To establish the share of K replaced by Cs that gives KBr (rock salt) an entropy at 298 K of 56.2 J/(K·mol of atoms) (tolerance 0.5 J/(K·mol of atoms)), a series of PBEsol calculations was performed with VASP. Runs are available at 0, 25, 50 and 100 % and at no other settings.

The first run was performed at 100 % and gave 58.4 J/(K·mol of atoms).

An extreme setting was used for the first run, and its value exceeded the target. The remaining candidates therefore all lay to one side of it. Moving to 25 % gave 52.8 J/(K·mol of atoms).

A linear estimate based on the last two runs places the target near 71 %. We therefore calculated at 50 %, the closest available setting, and obtained 56.0 J/(K·mol of atoms).

With this value inside the tolerance, the search was concluded.